This record addresses the following question: at which biaxial strain in the (11-20) plane does the strain normal to the plane of Zn3SeS2 (P3m1) reach 0.918 %, within 0.200 %? The answer is determined by calculations with PET-MAD-S 1.6 in UPET. The search is restricted to the computed settings, namely -2.4, -1.2, +1.2 and +2.4 %.

At −2.4 %, the initial calculation yields 1.869 %.

As a crystal that is stretched in a plane usually gets thinner across it, and the value obtained so far was too high, the search continued with −1.2 %. The result was 0.930 %. The result is close enough to 0.918 %, so no further runs are needed. The search took two runs.